This section looks for one among 12 titanium vacancies with a defect formation energy of 2.7 eV, within 0.2 eV. Candidates are calculated one at a time with MACE-MPA-0 in MACE 0.3.16.

The table below lists the outward shift of the neighbours of each candidate. These values come from earlier calculations.

```
candidate   crystal structure                                                                                     defect  mean outward shift of neighbours (Å)
Ti2NbCo8W                Pmm2                                 Ti vacancy (next to 12 Co, 2 Ti and 2 W), cell of 23 atoms                                 -0.04
TiO2                   rutile                                                               Ti vacancy, cell of 23 atoms                                  0.20
Ti2CN                  P4/mmm  Ti vacancy (next to 4 C and 2 N), +1% biaxial strain in the (001) plane, cell of 31 atoms                                  0.05
Ti2Al12WMo             I4/mmm                                                               Ti vacancy, cell of 31 atoms                                 -0.03
Ti                     P6/mmm                                                Ti vacancy (14-fold site), cell of 35 atoms                                  0.02
ZrTiSi2                Pmc2_1                                                               Ti vacancy, cell of 31 atoms                                 -0.02
Ti2VCN2                  P3m1                                                 Ti vacancy (next to 6 N), cell of 23 atoms                                  0.07
Ti4MoN5                  C2/m                                                 Ti vacancy (site 1 of 2), cell of 29 atoms                                  0.06
Ti4ZnSiC2               P-6m2                                                 Ti vacancy (site 2 of 2), cell of 31 atoms                                  0.08
Ti2Ga                P6_3/mmc                                                Ti vacancy (14-fold site), cell of 35 atoms                                 -0.03
HfTi2NbO8                  Cm                                                 Ti vacancy (site 2 of 2), cell of 35 atoms                                  0.21
TiTaAl6                  Cmmm                                                               Ti vacancy, cell of 31 atoms                                 -0.03
```

Earlier results for titanium vacancies show that those with a larger outward shift of the neighbours mostly have a higher defect formation energy. This guides the choice.

First, the Ti vacancy in ZrTiSi2 is calculated. The result is 3.2 eV. This is too high. So the next candidate should have a smaller outward shift of the neighbours. It is the Ti vacancy in Ti2Al12WMo, with an outward shift of the neighbours of -0.03 Å. It gives 2.7 eV. This crystal is the one sought. The search took two runs.